For NbCd (Pmma), the question is which biaxial strain in the (001) plane gives a mean nearest-neighbour distance of 2.8210 Å, to within 0.0020 Å. It is answered with CHGNet 0.3.0 calculations in the chgnet package. No settings other than -0.5, 0, +0.5 and +1 % are available for calculation.

The search starts at 0 %, which gives 2.8325 Å. So far the value is too high. It is known that stretching a crystal usually moves its atoms apart. Accordingly, −0.5 % is tried next and gives 2.8205 Å. The result is close enough to the target, and no further runs are needed. Between the runs, exactly 2.8210 Å corresponds to about −0.479 % by interpolation.